For Zr2SiGeO8 (I-4), we look for the strain along [001] under uniaxial stress that gives a density of 5.672 g/cm³ within 0.006 g/cm³, using rigid-ion Morse calculations in LAMMPS. Runs are possible only at -3.6, -2.4, -1.2 and 0 %, and the search therefore stays within this set.

The first run, at 0 %, gives 5.552 g/cm³.

The current value is too low. Since stretching a crystal usually lowers its density, the search moves to −1.2 %, which gives 5.591 g/cm³.

From a linear estimate through the last two points, the target lies at about −3.7 %. At the nearest setting, −3.6 %, we find 5.668 g/cm³.

That meets the tolerance, so no further run is needed.